We search for the strain along [110] under uniaxial stress that brings the uniaxial stress of TiTaNbC3 (I4mm) to 5.678 GPa, allowing 0.600 GPa, using r2SCAN in VASP 6.6.1. Calculations can be done at -1, -0.5, +0.5 and +1 % only, which sets the resolution of the answer.

Starting from -0.5 %, the calculation returns -3.169 GPa. Setting +0.5 % is tried next and gives 3.117 GPa. The choice follows from the last result being too low, since more stretching needs more tensile stress.

From the last two runs, a linear estimate gives +0.91 %. At +1 %, the closest available setting, the result is 6.056 GPa. With this, the target is met and the search is complete.

The table below lists all runs described above, in the order in which they were made.

```
strain (%),uniaxial stress (GPa)
-0.5,-3.169
0.5,3.117
1,6.056
```